At which biaxial strain in the (010) plane does HfTiW2O8 (Pmmm) attain a density of 8.788 g/cm³ within 0.020 g/cm³? I address this question with r2SCAN in VASP 6.6.1. I could only run calculations at -2.4, -1.6, -0.8 and 0 %, so the answer is restricted to these settings.

My first run, at −0.8 %, gives 8.851 g/cm³. At this point my result was too high. It is known that stretching a crystal usually lowers its density, so the next setting I chose was 0 %, and it yielded 8.739 g/cm³. I end this search without a suitable setting. The target of 8.788 g/cm³ falls between the results of the neighbouring settings −0.8 % and 0 %, and both lie outside the tolerance. The better of them is 0 %, giving 8.739 g/cm³. A straight-line estimate between them puts the target near −0.35 %.